Tuning the minimum direct gap of LuTaO4 (P-4m2) by varying the pressure

This section finds the pressure that gives LuTaO4 (P-4m2) a minimum direct gap of 2.590 eV, within 0.006 eV. All runs used revPBE as implemented in ABINIT. The structures used here had been relaxed with PBEsol. Only 0, 1.5, 3, 4.5 and 6 GPa are available as settings for the runs.

At 0 GPa, the result is 2.703 eV.
Since the first run used an extreme setting and came out too high, the search could only continue in one direction. 3 GPa was next and gave 2.650 eV.
A straight line through the last two runs reaches the target at about 6.4 GPa. The nearest available setting is 6 GPa, which gives 2.592 eV.
The result is close enough to 2.590 eV, so no further runs were needed.

Each run from the steps above is given in the table below, in the order performed.

\begin{tabular}{lr}
\hline
pressure (GPa) & minimum direct gap (eV) \\
\hline
0 & 2.703 \\
3 & 2.650 \\
6 & 2.592 \\
\hline
\end{tabular}